A crystal with a volume per atom of 5.8 Å³, within 1.0 Å³, was searched for among 13 crystals of two elements. To this end, the volume per atom was computed with VASP 6.6.1, using PBEsol+D3, for one candidate at a time. For each candidate, the mean atomic mass is already known and is given in the table below.

```
candidate,mean atomic mass (u)
MgB2 (cubic Laves),15.31
CsI (rock salt),129.91
ZnS (zinc blende),48.72
YSb (rock salt),105.33
ScGa3 (Cu3Au type),63.53
NiO (rock salt),37.35
MoSe2 (P6_3/mmc),84.63
CdS (wurtzite),72.23
BN (zinc blende),12.41
PbTe (rock salt),167.40
Cu2O (Pn-3m),47.70
NiSb (NiAs type),90.23
PtS2 (CdI2 type),86.40
```

For crystals of two elements, earlier results indicate that the volume per atom is mostly larger when the mean atomic mass is higher. This relation was applied in selecting the candidates.

The first candidate was MoSe2, for which a volume per atom of 19.2 Å³ was obtained. The result lay above the target. Accordingly, a candidate with a lower mean atomic mass was selected, namely NiO (37.35 u), which gave 8.6 Å³. Fitting a straight line to the last two results pointed to a mean atomic mass of about 24.86 u. Next was MgB2, with 15.31 u, the nearest available. Result: 8.5 Å³. Since the value exceeded the target, BN, with a lower mean atomic mass of 12.41 u, was calculated next, yielding 5.8 Å³. With this value, the crystal sought was found, and no further candidates were examined.